### Determination of the share of Ge replaced by C at which Si4Ge3Sn (Pm) attains a target mean nearest-neighbour distance

The share of Ge replaced by C at which the mean nearest-neighbour distance of Si4Ge3Sn (Pm) reaches 1.874 Å, within 0.030 Å, was sought by calculations at the PET-MAD-S 1.6 level with UPET 0.3.1. The accessible settings are restricted to 0, 33.3, 66.7 and 100 %, and no runs are possible at any other value.

The search was started at 33.3 %. The result was 2.189 Å.
With the value above the target and only one run available, a second point was required. At 66.7 %, 1.965 Å was obtained.
The direction of the last step was correct, but a larger change was required. At 100 %, 1.860 Å was obtained.
The tolerance is met, and the search is concluded with three runs in total.

The complete sequence of runs is given in the following table.

| share replaced (%) | mean nearest-neighbour distance (Å) |
|---|---|
| 33.3 | 2.189 |
| 66.7 | 1.965 |
| 100 | 1.860 |